**Search among crystals of space group R3m by density**

Which of 8 crystals of space group R3m has a density of 7.65 g/cm³, within 0.10 g/cm³, is determined by calculating the density for one candidate at a time with PBE+D3(BJ) in VASP. Values of mean atomic mass, already known, are tabulated for the candidates below.

| candidate | mean atomic mass (u) |
|---|---|
| GaBiCS | 80.7 |
| Bi2Te2S | 141.0 |
| LiYI2F2 | 64.6 |
| MoAsF | 63.3 |
| Al2CuS4 | 35.1 |
| ScSbSe3 | 80.7 |
| PtWS4 | 84.5 |
| BeSiTeC | 44.2 |

A trend is known from earlier results for crystals of space group R3m: a higher mean atomic mass mostly goes with a higher density. It is applied here to guide the choice.

The search starts with ScSbSe3, which gives 5.43 g/cm³.

As the last value lies below the target, Bi2Te2S, with a higher mean atomic mass of 141.0 u, follows. It yields 7.67 g/cm³.

The target of 7.65 g/cm³ is met, so this is the crystal that was looked for.